### Selecting a crystal with a prescribed density of states at the Fermi level from crystals that contain copper

This section searches 9 crystals that contain copper for a density of states at the Fermi level of 0.61 states/eV per atom, with a tolerance of 0.01 states/eV per atom. Each candidate is calculated in turn with LDA using GPAW. All calculations start from structures relaxed beforehand with PBE. For all candidates, the mean atomic mass is already available, as listed below.

```
candidate    structure  mean atomic mass (u)
GaInNi2Cu2       P-6m2                 71.50
AlInCu2Au2       P-6m2                110.47
Ti2CuAg           P4mm                 66.79
GaNi2Cu2Ag3       Pmmm                 79.73
GaInCu2Pd2       P-6m2                 87.41
AlInCo2Cu2       P-6m2                 64.46
Ni2CuSn        Heusler                 74.91
AlInCu2Pt2       P-6m2                109.84
GaInCo2Cu2       P-6m2                 71.58
```

Within crystals that contain copper, earlier results link a higher mean atomic mass to a smaller value of density of states at the Fermi level in most cases. The candidates are chosen accordingly.

1. Starting with AlInCu2Au2, the density of states at the Fermi level is found to be 0.20 states/eV per atom.
2. Because the result is too low, GaInNi2Cu2 is calculated next. Its mean atomic mass of 71.50 u is lower, and it yields 0.50 states/eV per atom.
3. To raise the value, the next candidate is AlInCo2Cu2, with a lower mean atomic mass of 64.46 u. Its result is 0.65 states/eV per atom.
4. A straight line through the previous two results reaches the target at a mean atomic mass of about 66.34 u. Calculating Ti2CuAg, the closest remaining candidate at 66.79 u, gives 0.61 states/eV per atom.

This is the crystal that was looked for, and the search ends.